## Matching a set maximum zone-centre phonon frequency without LO shift among crystals that contain tin

The question is which of 11 crystals that contain tin reaches a maximum zone-centre phonon frequency without LO shift of 1140 cm⁻¹, within 20 cm⁻¹. Candidates are calculated one after another using rigid-ion Morse in LAMMPS.

The mean atomic mass is already known for every candidate and is listed below.

| candidate | structure | mean atomic mass (u) |
|---|---|---|
| Ba3ZrSn2O9 | P4/mmm | 59.0 |
| Si3SnO8 | P3m1 | 27.6 |
| ZrSnO4 | Cmmm | 45.7 |
| SrAl2SnO6 | P4/mmm | 35.6 |
| MgSi2SnO7 | C2 | 28.3 |
| BaSr2Sn3O9 | P-3m1 | 54.2 |
| Ti2Sn3O10 | P-42_1m | 40.8 |
| Mg2SnO4 | P-3m1 | 33.0 |
| Ba2SrSn3O9 | P4/mmm | 57.5 |
| Si3SnO8 | R3m | 27.6 |
| Ba2SrSn3O9 | Cmmm | 57.5 |

For crystals that contain tin, earlier calculations found a lower maximum zone-centre phonon frequency without LO shift mostly where the mean atomic mass is higher. The next candidate is picked on that basis.

The first candidate is MgSi2SnO7. Its maximum zone-centre phonon frequency without LO shift comes out as 1002 cm⁻¹. Since the value is too low, Si3SnO8 (P3m1) is tried next for its lower mean atomic mass of 27.6 u. It gives 1134 cm⁻¹. That matches the target of 1140 cm⁻¹ within the tolerance. Search done after two runs.